# Search over biaxial strain in the (0001) plane for the in-plane stress of ZrCo6SiGe5 (P6mm)

This search looks for the biaxial strain in the (0001) plane that gives ZrCo6SiGe5 (P6mm) an in-plane stress of -13.584 GPa, with a tolerance of 1.000 GPa. All runs use PBEsol in VASP. Runs are available only at -3, -1.5, +1.5 and +3 %.

The first run, at +3 %, gives 9.513 GPa. So far the value was too high. The next setting, -1.5 %, lies on the side indicated by the fact that more stretching needs more tensile stress. Its result was -6.126 GPa.

A linear estimate points to roughly -3.6 %, so the next run is at the nearest setting, -3 %. It gives -13.325 GPa. The value is close enough to the target, so no further run is needed. The search took three runs.

All runs are listed below in the order in which they were carried out.

```
strain (%)  in-plane stress (GPa)
3                           9.513
-1.5                       -6.126
-3                        -13.325
```